The question addressed here is at which share of Te replaced by Se the mean nearest-neighbour distance of Cd5Te4S (R3m) comes to 2.652 Å within 0.004 Å. Calculations with r2SCAN in VASP 6.6.1 provide the answer. Runs can be carried out at 0, 25, 62.5, 75 and 100 %, and at no other setting.

The opening run is made at 0 % and gives 2.748 Å. The value from the first run, made at the end of the available range, is too high. The search accordingly moves to the settings that remain on one side, beginning with 62.5 %, which gives 2.652 Å. This is within the tolerance, and the search ends after two runs.